r2SCAN calculations in the unnamed plane-wave code are used to identify, among 10 crystals that contain germanium, a crystal whose effective hole mass equals 1.324 mₑ within 0.050 mₑ. One candidate is calculated at a time. The crystal structures had been relaxed beforehand with PBEsol. The band gap of each candidate, as known from earlier calculations, is listed in the following table.

\begin{tabular}{lrr}
\hline
candidate & structure & band gap (eV) \\
\hline
Li4Cd2GeSnS8 & Pm & 2.63 \\
Si3Ge5Sn2 & C2 & 0.71 \\
Mg3Si2GeP3N3 & P31m & 1.97 \\
Si8Ge3Sn & P1 & 0.64 \\
Ge2CO6 & C2 & 4.40 \\
SiGe & R3m & 0.67 \\
Cs2GePbCl6 & Fm-3m & 1.55 \\
Si7Ge5 & Cm & 0.56 \\
Zr2Hf2GeO10 & R-3m & 2.86 \\
ZrSiGe2O6 & Pmm2 & 2.05 \\
\hline
\end{tabular}

The choice of candidates is guided by earlier results for crystals that contain germanium, in which those with a larger band gap mostly show a larger effective hole mass.

For Si8Ge3Sn, chosen as the starting candidate, the effective hole mass is found to be 0.177 mₑ. Since this result is too low, a crystal with a larger band gap is selected next: Mg3Si2GeP3N3, with 1.97 eV, which gives 0.404 mₑ. As the result is too low, Zr2Hf2GeO10 is calculated next, its band gap of 2.86 eV being larger. It yields 1.406 mₑ. Taking a straight line through the preceding two results, a band gap near 2.79 eV is predicted. Among the remaining crystals, Li4Cd2GeSnS8 (2.63 eV) is nearest and yields 0.816 mₑ. The wanted crystal could not be located among the candidates examined. It is inferred from the results and the governing rule that its band gap lies between 2.63 eV and 2.86 eV, a range in which no untried candidate is found. Across the four runs performed, the closest value, 1.406 mₑ, was computed for Zr2Hf2GeO10.